Calculations with LDA in SIESTA are run on one candidate at a time to find which of 11 crystals that contain boron has a formation energy of -0.24 eV/atom, within 0.05 eV/atom. Earlier calculations supply the volume per atom of the candidates, and the table below gathers these values.

| candidate | structure | volume per atom (Å³) |
|---|---|---|
| InB4P5 | R3m | 13.6 |
| HfRuB | P-62m | 12.5 |
| InB4PN4 | R3m | 8.4 |
| V2B | CdI2 type | 10.8 |
| AlB2PN2 | Cm | 12.0 |
| BS | wurtzite | 11.4 |
| Ga2BP3 | Imm2 | 16.7 |
| GaB4PN4 | R3m | 7.9 |
| AlB4PN4 | R3m | 7.7 |
| BSbAs2 | P-3m1 | 18.9 |
| GaBSbN | R3m | 14.8 |

Since earlier results for crystals that contain boron show that those with a larger volume per atom mostly also have a higher formation energy, the volume per atom served as a guide in choosing the next candidate.

For BSbAs2, the first crystal tried, the result is 0.27 eV/atom. That result is too high, so the next candidate is a crystal with a smaller volume per atom: GaBSbN, whose volume per atom is 14.8 Å³. It gives -0.15 eV/atom. From a straight line through the previous two points, the target should correspond to a volume per atom of about 13.9 Å³. The candidate nearest to this is InB4P5, with 13.6 Å³, which gives -0.23 eV/atom. This crystal is the one that was looked for, and the search stopped here.